Problem: at which biaxial strain in the (001) plane does the volume per atom of TaW6 (C2/m) reach 15.635 Å³, within 0.040 Å³? Calculations with PBEsol in VASP 6.6.1 answer this. At settings other than -3.6, -2.4, -1.2 and 0 %, no runs are possible.

At 0 %, the first run gives 15.943 Å³. Known from physics: stretching a crystal usually gives it more volume. With the current value too high, the search moves to −2.4 % and obtains 15.504 Å³. A straight line through the last two runs reaches the target at about −1.7 %. The nearest available setting is −1.2 %, which gives 15.718 Å³. Neither −2.4 % nor −1.2 % gives a result within the tolerance, although the target of 15.635 Å³ lies between them and no setting exists in between. The nearer one is −1.2 %, which gives 15.718 Å³. Interpolating linearly, the target would be reached at about −1.7 %.